### Minimum direct gap among crystals that contain molybdenum

The question here is which of 11 crystals that contain molybdenum reaches a minimum direct gap of 1.59 eV, give or take 0.02 eV. We calculated the minimum direct gap one candidate at a time, using LDA in Elk 10.4.9. The geometries were relaxed first, using r2SCAN+D3(BJ), and then kept fixed for these calculations. We already have the mean atomic mass for all candidates. It is given in the following table.

| candidate | mean atomic mass (u) |
|---|---|
| WMoS4 (P-6m2) | 68.01 |
| MoSeS (R3m) | 68.99 |
| WMoTe2S2 (Cm) | 99.85 |
| WMoSe3S (P2_1/m) | 91.46 |
| Mo2Se3S (P3m1) | 76.81 |
| WMoSe2S2 (P3m1) | 83.64 |
| Mo2TeS3 (P3m1) | 69.28 |
| MoS2 (P6_3/mmc) | 53.36 |
| MoTeSe (P-3m1) | 100.84 |
| MoTeSe (P6_3mc) | 100.84 |
| MoSe2 (P6_3/mmc) | 84.63 |

For crystals that contain molybdenum, a higher mean atomic mass usually goes along with a smaller minimum direct gap, based on earlier results. This helped us choose the next candidate.

For WMoSe2S2, our first candidate, we get a minimum direct gap of 1.40 eV. This is too low, so next we tried a crystal with a lower mean atomic mass: MoSeS, whose mean atomic mass is 68.99 u. It gives 1.58 eV. That is close enough, so this is the one.